Calculations with PBEsol in PySCF were used to find the thickness of a film with (10-10) faces giving HgTe (wurtzite) an ionisation energy of 4.877 eV, within 0.010 eV. The structures used here came from an earlier relaxation with r2SCAN. The set of settings was fixed in advance at 4, 8, 12 and 15.9 Å, so runs could be made at these values only.

The run at 15.9 Å came first and gave 4.842 eV. After the first run at an extreme setting gave a value that was too low, the search was limited to settings on one side. The result for 12 Å was 4.873 eV. This was close enough to 4.877 eV, and the search was closed after two runs.